Using the unnamed code and PBE+D3(BJ), the volume per atom of 9 crystals with the zinc-blende structure is calculated one candidate at a time until a value of 23.13 Å³ within 0.60 Å³ is found. Known values of mean atomic mass for all candidates are given in the following table.

```
candidate  mean atomic mass (u)
HgSe                        140
GaAs                         72
BeTe                         68
BN                           12
ZnS                          49
SiC                          20
CdS                          72
HgS                         116
GaP                          50
```

A trend is known from earlier results for crystals with the zinc-blende structure: a higher mean atomic mass mostly goes with a larger volume per atom. It is applied here to guide the choice.

The volume per atom of SiC, taken first, comes out as 10.28 Å³. With the result too low, GaAs is calculated next, as its mean atomic mass of 72 u is higher. The value obtained is 22.85 Å³. This crystal is therefore the one sought, and the search ends after two runs.